# Looking through crystals of three elements for the target maximum zone-centre phonon frequency without LO shift

Which of 9 crystals of three elements reaches a maximum zone-centre phonon frequency without LO shift of 313.05 cm⁻¹, within 20.00 cm⁻¹? We compute candidates one by one using PBE in the unnamed code.

The table lists the bulk modulus of every candidate, taken from earlier calculations.

```
candidate,structure,bulk modulus (GPa)
Hg2SnF6,P-31m,52.33
HfGeO4,I4_1/a,210.54
WSiAs,P4/nmm,167.02
LaB5C,P4mm,189.14
Hf2GeN4,I-42d,147.26
ZnAg6Si,Pmm2,92.02
Sc3Ga2N5,C2/m,194.21
W2Si3Ge,Amm2,206.07
Ti4Al3Ga,Pmmm,114.81
```

Earlier results for crystals of three elements show that those with a higher bulk modulus mostly have a higher maximum zone-centre phonon frequency without LO shift. This guides the choice of candidates.

Starting candidate W2Si3Ge. Result: 407.81 cm⁻¹.

The result lies above the target. Next is LaB5C, whose bulk modulus is lower (189.14 GPa), and it yields 1278.92 cm⁻¹.

LaB5C goes the wrong way despite its bulk modulus. The bulk modulus alone does not decide the outcome, and the search goes on. We need a lower value and turn to Hg2SnF6, with a lower bulk modulus of 52.33 GPa. It returns 296.54 cm⁻¹.

The result meets the target of 313.05 cm⁻¹, so this crystal is the answer.